Share of Sc replaced by Al needed for a given Young's modulus in ScN (rock salt)

At what share of Sc replaced by Al is the Young's modulus of ScN (rock salt) equal to 440 GPa, within 8 GPa? PBEsol calculations in VASP give the answer. Calculations can be done at 0, 25, 50, 75 and 100 % and at no other setting.

A run at 50 % yields 423 GPa. The value is below the target. With one run the direction is unknown, so a second run follows at 25 %. It gives 403 GPa. A linear estimate from the last two runs puts the target near 71 %. The closest setting, 75 %, gives 461 GPa. No setting meets the target. 50 % and 75 % are neighbours, and the target lies between their results, but neither is within the tolerance. The closest is 50 %, with 423 GPa. A straight line between the two results reaches 440 GPa at about 61 %.